# Choosing the shear strain between [001] and [100] to tune the minimum direct gap of AlPbS2F (P4/mmm)

At which shear strain between [001] and [100] does the minimum direct gap of AlPbS2F (P4/mmm) reach 1.098 eV, within 0.009 eV? Calculations with rSCAN in GPAW answer this. The possible settings are 0, +2.25, +4.5 and +6.75 %, and no others.

A first calculation at 0 % yields 1.118 eV. Since the first run was already at an end of the range and came out too high, all remaining settings lie on one side. +4.5 % is next and gives 1.030 eV. The target lies between the results at 0 % and +4.5 %, so the next run is at +2.25 %. It gives 1.093 eV. The result is within tolerance, which ends the search after three runs.